### Crystals that contain strontium screened for a target effective hole mass

Task: among 10 crystals that contain strontium, find one with an effective hole mass of 0.374 mₑ ± 0.050 mₑ. Candidates are calculated one by one with LDA in VASP 6.6.1. Geometries: relaxed earlier with r2SCAN. The table below lists the band gap for each candidate, as obtained in earlier calculations.

| candidate | band gap (eV) |
|---|---|
| Sr3Si2Sb4 (C2/c) | 0.460 |
| BaSrAs2O6 (Cm) | 1.268 |
| SrTiAl2O6 (R32) | 1.864 |
| Sr3Si2P4 (C2/c) | 0.875 |
| SrTiBi2O6 (R32) | 0.639 |
| Sr2Ca2BiSbO (I4mm) | 0.726 |
| BaSrTi2O6 (Pmm2) | 1.877 |
| SrNiO3 (P6_3/mmc) | 0.977 |
| BaSrCa2Sb2O (I4mm) | 0.567 |
| Sr3Si2As4 (C2/c) | 0.831 |

The selection was guided by earlier results for crystals that contain strontium, according to which those with a larger band gap mostly have a larger effective hole mass.

The first candidate is Sr3Si2P4. Its effective hole mass comes out as 1.586 mₑ. Since the result is too high, Sr3Si2Sb4 follows, its band gap being smaller at 0.460 eV. It gives 0.282 mₑ. By the linear estimate, the band gap should be about 0.489 eV. Nearest among the remaining crystals: BaSrCa2Sb2O, 0.567 eV, giving 0.196 mₑ. The result for BaSrCa2Sb2O moved away from the target, against the rule of thumb. The band gap is therefore not all that counts. The search is continued. To raise the value, Sr2Ca2BiSbO is calculated (band gap 0.726 eV, larger): 0.216 mₑ. This is too low, so a crystal with a larger band gap is taken next: Sr3Si2As4, with 0.831 eV. It gives 0.347 mₑ. The crystal sought is therefore this one. No further candidates were examined.